Control of volume per atom in GaCuS2 (P3m1) by biaxial strain in the (0001) plane

The task is to determine the biaxial strain in the (0001) plane at which the volume per atom of GaCuS2 (P3m1) reaches 18.634 Å³, within 0.050 Å³. This is addressed by calculations with PBEsol in GPAW 26.7.0. Calculations are available only at the following settings: -3, -2, -1 and 0 %.

The search begins at -1 %, which gives 18.520 Å³. With the result too low, the next setting is chosen on the side indicated by physics: stretching a crystal usually gives it more volume. The run at 0 % returns 18.776 Å³. Although the results for -1 % and 0 % enclose the target of 18.634 Å³, neither lies within the tolerance, and no setting between them is available. The closest result is 18.520 Å³, obtained with -1 %. A linear estimate puts the required setting at about -0.6 %.